The question here concerns ZrTi7N8 (C2/m): what biaxial strain in the (001) plane brings its mean nearest-neighbour distance to 2.041 Å, give or take 0.001 Å? Calculations with GFN1-xTB, carried out in tblite, provide the answer. For this question we are restricted to runs at -1, -0.5, 0, +0.5 and +1 %.

At 0 %, the initial run gives a value of 2.047 Å. The result up to this point is too high. It is known that stretching a crystal usually moves its atoms apart, so the setting has to be shifted accordingly, and with -1 % the calculation gives 2.041 Å. That is within the tolerance around the target of 2.041 Å, which brings the search to an end.